Matching a prescribed band gap within a set of crystals of three elements

The aim is a band gap of 9.65 eV (within 0.20 eV) among 12 crystals of three elements. r2SCAN0 calculations in VASP treat one candidate at a time. Geometry relaxation had been carried out with PBEsol before these calculations. Known values of mean atomic mass for all candidates are given in the following table.

```
candidate,structure,mean atomic mass (u)
Sc3InN4,Pm-3m,38.2
MgCr2Se4,spinel,63.5
HfSiO4,I4_1md,45.1
KScO2,I4_1/amd,29.0
GaInO3,R-3,46.5
BaGeO3,P2_12_12_1,51.6
Zr2GeO6,C2,39.0
ZrCoBi,half-Heusler,119.7
AlBAs2,P-4m2,46.9
GeSeS,Pc,61.2
SrZrO3,cubic perovskite,45.4
Si2CO6,C2,18.2
```

The choice of candidates relies on a trend from earlier results for crystals of three elements: a higher mean atomic mass mostly goes with a smaller band gap.

First in line is SrZrO3, with a band gap of 6.07 eV.

Since the value is too low, Si2CO6 is tried next, having a lower mean atomic mass of 18.2 u. It yields 9.52 eV.

This crystal is the one sought, and the search ends after two runs.